Finding the thickness of a film with (110) faces at which GaSb (zinc blende) reaches a given minimum direct gap

We searched for the thickness of a film with (110) faces that brings the minimum direct gap of GaSb (zinc blende) to 0.872 eV within 0.030 eV, using r2SCAN in VASP. The geometries come from an earlier PBEsol relaxation. The calculations are limited to 4.3, 8.6, 13 and 17.3 Å.

First result: 1.013 eV, at 13 Å.

The value is too high. With only one point, the direction is unclear, so we try 8.6 Å, which gives 1.295 eV.

Wrong direction, so we switch to 17.3 Å on the other side and obtain 0.882 eV.

That matches 0.872 eV within tolerance, so the search stops here, after three runs.